Search for the biaxial strain in the (0001) plane that gives Al3AsP2 (P3m1) the wanted volume per atom

Calculations with PW91 (Quantum ESPRESSO) were used to establish which biaxial strain in the (0001) plane brings the volume per atom of Al3AsP2 (P3m1) to 21.410 Å³, with a tolerance of 0.040 Å³. At -2.4, -1.6, -0.8 and 0 %, and at no other setting, runs could be performed.

At −2.4 %, the initial value is 20.919 Å³. So far the result is too low, and stretching a crystal usually gives it more volume. The search therefore moves to −1.6 %, where the value is 21.173 Å³. A linear estimate from the last two points puts the target near −0.85 %, so the next run is at −0.8 %, the closest available setting. It yields 21.430 Å³. With this value inside the tolerance, the search is complete.